**Search over pressure for the target lattice parameter c of HfAu2 (I4/mmm)**

The aim here is to find the pressure at which HfAu2 (I4/mmm) has a lattice parameter c of 8.6100 Å, to within 0.0040 Å. The runs were done with PBEsol in GPAW. Calculations are available only at the following settings: 0, 2, 4 and 8 GPa.

Starting from 0 GPa, the first result is 8.6917 Å.
The value so far is too high. Since pressure usually shortens the lattice parameters, the next setting to try is 2 GPa, which gives 8.6701 Å.
From the last two runs, a linear estimate places the target at about 7.6 GPa. At 8 GPa, the closest available setting, the result is 8.6097 Å.
This is within the tolerance of the target, so the search stops here after three runs.